## Screening crystals of space group Cmme for a given mean nearest-neighbour distance

This section looks for a mean nearest-neighbour distance of 1.91 Å, within 0.03 Å, among 11 crystals of space group Cmme. We compute the mean nearest-neighbour distance of each candidate separately, with PBEsol in Quantum ESPRESSO.

Each candidate is listed below with its known mean atomic mass.

```
candidate	mean atomic mass (u)
InCu3O2	56
NbReW	154
InAg3O2	78
InAuO	109
TaW	182
HfCoPtSi2	98
InCuO	65
TiAlW4	135
CuAgO	62
YSc2InN4	44
InAgO	80
```

The choice follows a trend seen in earlier results for crystals of space group Cmme. Those with a higher mean atomic mass mostly have a larger mean nearest-neighbour distance.

We start with InCuO. The calculated mean nearest-neighbour distance is 1.99 Å.

Too high. The next candidate should have a lower mean atomic mass. InCu3O2, at 56 u, gives 1.90 Å.

This is the crystal that was sought.